At which thickness of a film with (001) faces does the minimum direct gap of MgO (rock salt) equal 3.75 eV, within 0.02 eV? PBE calculations in FLEUR are used to answer this. All structures used here had previously been relaxed with r2SCAN. Runs are available at 4.2, 6.3, 8.4 and 10.5 Å and at no intermediate or further settings.

Starting at 8.4 Å, the calculated value is 3.70 eV. Too low a value was obtained. With only one run the direction is unknown, so a second one is done at 4.2 Å. It gives 3.45 eV. The last step went in the wrong direction, so the next run is at 10.5 Å, on the other side. It gives 3.76 eV. This is sufficiently close to the target of 3.75 eV, so the search ends after three runs.